We asked at which shear strain between [001] and [100] the minimum direct gap of GePbSeS (Pmn2_1) reaches 0.88 eV, to within 0.01 eV, and answered this with GLLB-SC calculations in GPAW. Before these calculations, the structures were relaxed with a different method, PBEsol. The setting can take only the values 0, +1.5, +3 and +4.5 %, and no other values were available for the calculations.

We started at +4.5 %, which gives 0.97 eV.

Because the first run was made at an extreme setting and its value came out too high, the search can move in one direction only. With +1.5 %, the result is 0.88 eV. This value is close enough to the target of 0.88 eV, and no further runs are needed.